The question here is which strain along [110] under uniaxial stress brings the volume per atom of InP (zinc blende) to 26.21 Å³ within 0.03 Å³. It is answered with PBE calculations in GPAW. The choice is limited to -3, -2, -1 and 0 %, because runs were possible only at these settings.

A first run at 0 % results in 26.29 Å³. Up to this point the value was too high. It is known that stretching a crystal usually gives it more volume, so the search moved to -2 % and obtained 26.04 Å³. From a straight line through the last two runs, the target should be reached near -0.6 %. The run at -1 %, the nearest available setting, gives 26.16 Å³. Settings -1 % and 0 % are neighbours, and their results bracket 26.21 Å³. Since neither result falls within the tolerance, no setting was found. The closest result, 26.16 Å³, belongs to -1 %. A linear estimate places the target at about -0.6 %.

The following table gives every run from this section in the order of calculation.

| strain (%) | volume per atom (Å³) |
|---|---|
| 0 | 26.29 |
| -2 | 26.04 |
| -1 | 26.16 |